Tuning the net spin moment per atom of GdAg (CsCl type) through the share of Gd replaced by Li

At which share of Gd replaced by Li does the net spin moment per atom of GdAg (CsCl type) reach 2.787 μB, within 0.100 μB? We answer this with PBEsol calculations in VASP. Runs can be carried out at 0, 25, 50 and 75 % but not in between or beyond these settings.

The search begins at 0 %, with a result of 3.590 μB. Next came 50 %, which gave 1.843 μB. It was chosen because the first run, made at the outermost setting, had produced a value that was too high, leaving only the settings on one side. A straight line through the last two runs reaches the target at about 23 %. The nearest available setting is 25 %, which gives 2.775 μB. This meets the tolerance, and the search ends here, having taken three runs in total.